# Which of the films with (001) faces has the wanted electron affinity?

This example searches 9 films with (001) faces for an electron affinity of 3.9 eV, within 0.1 eV. Using Quantum ESPRESSO 7.5 with PBEsol, we calculate the candidates one by one. The table below lists the band gap of each candidate, taken from earlier calculations.

```
candidate     crystal structure                    film  band gap (eV)
WPbO4(001)               I4_1/a                   9.0 Å           3.07
LiCl(001)             rock salt                   7.7 Å           5.84
LiBr(001)             rock salt                  13.5 Å           4.91
AgReO4(001)              I4_1/a                  11.3 Å           1.97
InS(001)                   Pnnm                   7.9 Å           1.25
ZrGeSO3(001)                  –  10 Å, S at the surface           1.11
Li2PtF6(001)           P4_2/mnm                  18.3 Å           2.31
NaIO4(001)               I4_1/a                   8.8 Å           2.15
NaClO4(001)                Cmcm                  10.7 Å           5.58
```

Since earlier results for films with (001) faces show that a larger band gap mostly goes with a smaller electron affinity, we can use the band gap to guide the choice. For the first candidate, InS(001), the electron affinity is 4.3 eV. This is too high, so a crystal with a larger band gap comes next: AgReO4(001), with 1.97 eV. It gives 5.1 eV. Contrary to the rule of thumb, AgReO4(001) takes us further from the target. This shows that the band gap is not the only thing that matters, and we go on. To bring the value down, WPbO4(001) is calculated (band gap 3.07 eV, larger): 3.9 eV. That is close enough to 3.9 eV, and the search ends with this crystal.